# Biaxial strain in the (0001) plane and the density of ZnCd5S6 (P3m1)

This search looked for the biaxial strain in the (0001) plane that brought the density of ZnCd5S6 (P3m1) to 4.68 g/cm³, within 0.01 g/cm³, using Stillinger-Weber calculations in LAMMPS. Runs were possible only at -1, -0.5, 0, +0.5 and +1 %.

The first calculation was done at +0.5 % and gave 4.72 g/cm³. The value so far was too high. Since stretching a crystal usually lowers its density, the next run used +1 %, which gave 4.68 g/cm³. That value was close enough to 4.68 g/cm³, and the search stopped there, having taken two runs.